## ScAs (rock salt): finding the share of Sc replaced by La that gives a chosen Debye temperature

Which share of Sc replaced by La brings the Debye temperature of ScAs (rock salt) to 258.1 K, within 10.0 K? Calculations with PET-OMAD-S, carried out in UPET 0.3.1, settle this. The settings open to calculation are 0, 25, 50 and 100 %.

At 0 %, the calculation yields 390.7 K. With the first run at the edge of the range and its value too high, one side of the range is closed. The next run is at 50 %. Its value is 257.4 K. The tolerance is satisfied. The search therefore ends. Interpolation puts the setting for exactly 258.1 K at about 49.7 %.